Goal: find which of 10 crystals that contain potassium has an effective electron mass of 0.353 mₑ, within 0.010 mₑ. We calculate the effective electron mass one candidate at a time with mBJ in VASP. The structures come from an earlier relaxation with r2SCAN, a different method from the one used here. The band gaps of the candidates come from earlier calculations and are listed below.

| candidate | band gap (eV) |
|---|---|
| KNaH2S2 (Pm) | 5.4 |
| K2Na2H4Se3S (Cm) | 4.5 |
| KInTe2 (I4/mcm) | 1.7 |
| K2CO3 (P6_3/mmc) | 7.4 |
| RbKInAgCl6 (F-43m) | 2.5 |
| KNaIn2Te4 (I422) | 1.5 |
| KCuO (I4/mmm) | 2.1 |
| KScSn2O6 (Amm2) | 3.1 |
| KLaGeO4 (P4/nmm) | 3.4 |
| CsKGe2I6 (R3m) | 1.3 |

Earlier results for crystals that contain potassium show that those with a larger band gap mostly have a larger effective electron mass. This guides the choice of candidates.

KNaIn2Te4 goes first, with an effective electron mass of 0.325 mₑ. Below target, so a larger band gap is next: KCuO (2.1 eV) gives 0.627 mₑ. The linear estimate from the last two results points to a band gap near 1.6 eV. The closest remaining candidate is KInTe2, at 1.7 eV. Result: 0.350 mₑ. The result meets the target of 0.353 mₑ, so this crystal is the answer.